# Isotropic strain as a control on the shortest interatomic distance of TiO2 (rutile)

The aim here is to find the isotropic strain at which TiO2 (rutile) attains a shortest interatomic distance of 1.948 Å, to within 0.002 Å. The shortest interatomic distance is computed with PBE in the unnamed code. Calculations are available only at the following settings: -3, -2.4, -1.8, -1.2, -0.6 and 0 %.

A first calculation at -2.4 % gives a value of 1.922 Å. The current value is too low, and the physics offers a clear guide here: stretching the lattice lengthens the bonds. Following this, the search turns to -1.2 %, where the value is 1.940 Å. A straight line through the last two runs reaches the target at about -0.67 %. The nearest available setting is -0.6 %, which gives 1.949 Å. The target is reached at -0.6 %, where the value is 1.949 Å.